This section looks for a volume per atom of 22.209 Å³, within 0.300 Å³, among 9 crystals of three elements. We compute the volume per atom of each candidate separately, with PBEsol in VASP.

The table below gives the known mean atomic mass of each candidate.

| candidate | mean atomic mass (u) |
|---|---|
| NbMoO4 (Cmmm) | 42.1 |
| SrAgP (P6_3/mmc) | 75.5 |
| ScTlS2 (P6_3/mmc) | 78.4 |
| ZrTiAl6 (P4/nmm) | 37.6 |
| Al7GaAs8 (C2/m) | 53.6 |
| LuZrHf2 (Pmm2) | 155.8 |
| TaVS2 (R-3m) | 74.0 |
| In6Sb5N (P31m) | 109.3 |
| BaNiS2 (P4/nmm) | 65.0 |

In earlier results for crystals of three elements, the mean atomic mass and the volume per atom mostly rise together. A higher mean atomic mass thus points to a larger volume per atom. This guides the choice. We start with TaVS2. The calculated volume per atom is 14.201 Å³. The result is too low. We turn to a higher mean atomic mass and choose In6Sb5N (109.3 u). It yields 30.372 Å³. A linear estimate from the last two results points to a mean atomic mass near 91.5 u. The closest remaining candidate is ScTlS2 (78.4 u). Its result is 22.196 Å³. This is the crystal that was sought.